Out of 13 crystals that contain lead, one with a band gap of 3.7 eV is sought, within 0.2 eV. Each candidate is calculated in turn with HSEsol in VASP. Relaxation of the structures was done earlier, using PBEsol. The candidates and their known mean atomic masses are as follows.

| candidate | structure | mean atomic mass (u) |
|---|---|---|
| HfPbO3 | P4mm | 86.74 |
| SnPb4Se5 | I4/mmm | 134.24 |
| Zr2TiPb3O9 | Pm | 66.39 |
| Ge2SnPbSe2S2 | P1 | 86.65 |
| LaTiAlPbO6 | F-43m | 51.70 |
| Pb4Te2SeS | C2/m | 149.38 |
| MgSnPb3S5 | I4mm | 92.49 |
| SiPbC2 | P3m1 | 64.83 |
| PbBiClO2 | Cmcm | 96.73 |
| HgPb3Te3Se | Amm2 | 160.50 |
| ScPbSe2I | I-4m2 | 107.40 |
| Ba4Zr2SnPbO12 | I4/mmm | 62.48 |
| HgPbTe2 | R-3m | 165.75 |

Previous results for crystals that contain lead suggest a link: a higher mean atomic mass mostly comes with a smaller band gap. The choice of candidates follows this.

The first candidate is HgPbTe2. Its band gap comes out as 0.0 eV.

Too low. The search moves to a lower mean atomic mass and takes Zr2TiPb3O9 (66.39 u). Its result is 3.8 eV.

That matches the target of 3.7 eV, so this is the crystal sought. The search stops here.